# A target minimum direct gap among crystals that contain silicon

Among 11 crystals that contain silicon, I looked for one with a minimum direct gap of 5.54 eV, give or take 0.20 eV. Each candidate was calculated separately with LDA in Quantum ESPRESSO 7.5. Before these calculations, the structures had been relaxed with PBE, which is another method.

For each candidate, the mean atomic mass is already available:

```
candidate  structure  mean atomic mass (u)
In2Si2O7        C2/m                 36.16
Zn3SiO5       P4/nmm                 33.80
SiO2           P2_13                 20.03
SiGeSn2O8       Cmm2                 38.84
SiO2          P6_222                 20.03
SiSnC2           R3m                 42.70
Si5GeN8         R-3m                 23.22
Sc2Si2O7        C2/m                 23.46
Si3Ge3N8          C2                 29.59
Si3N4         P6_3/m                 20.04
TiSiC2          P3m1                 24.99
```

The earlier results for crystals that contain silicon point to a trend: a higher mean atomic mass mostly goes along with a smaller minimum direct gap. That's what guides the choice here.

The first calculation is for SiSnC2. It gives 2.16 eV. Since the result is below the target, I picked a crystal with a lower mean atomic mass, TiSiC2 with 24.99 u, and got 0.97 eV. TiSiC2 went in the opposite direction to what the mean atomic mass suggested, so the mean atomic mass is only a rough guide. Since the result is below the target, I picked a crystal with a lower mean atomic mass, SiO2 (P2_13) with 20.03 u, and got 5.42 eV. It's within the tolerance, so this is the one. Total: three runs.